# Looking through crystals of two elements for a given density

Among 13 crystals of two elements, which one has a density of 3.25 g/cm³ to within 0.30 g/cm³? We calculate the density with BLYP in VASP 6.6.1, taking one candidate at a time. The table below gives the mean atomic mass of each candidate, which is known beforehand.

```
candidate    structure  mean atomic mass (u)
CoO          rock salt                  37.5
PbS            WC type                 119.6
PdPt              R-3m                 150.8
TiSi2           P6/mmm                  34.7
YSb          rock salt                 105.3
SiC           wurtzite                  20.0
TaN        zinc blende                  97.5
RhO2          fluorite                  45.0
MgO          rock salt                  20.2
BaS          rock salt                  84.7
ZnO           wurtzite                  40.7
CuO               C2/c                  39.8
CaS          rock salt                  36.1
```

Among crystals of two elements, a higher mean atomic mass mostly goes with a higher density, as earlier results show. This tells us which candidates to try first.

Starting with ZnO, we obtain a density of 5.28 g/cm³. Since the value is too high, we choose SiC, which has a lower mean atomic mass of 20.0 u. The calculation yields 3.09 g/cm³. This crystal therefore meets the target of 3.25 g/cm³ within the tolerance, and the search ends after two runs.